### The strain along [100] under uniaxial stress required for a target volume per atom in SiGeSn2O8 (Pmmm)

The aim was to find the strain along [100] under uniaxial stress for which the volume per atom of SiGeSn2O8 (Pmmm) equals 10.512 Å³ within 0.007 Å³. All runs used rigid-ion Morse in LAMMPS 22 Jul 2025. Calculations are available only at the following settings: -1.6, -0.8, 0, +0.8 and +1.6 %.

The first run, at 0 %, gives 10.444 Å³. Because stretching a crystal usually gives it more volume, a value that is too low indicates on which side the target lies. The next run was therefore made at +1.6 % and yielded 10.512 Å³. The tolerance is thus satisfied, and the search terminates after two runs.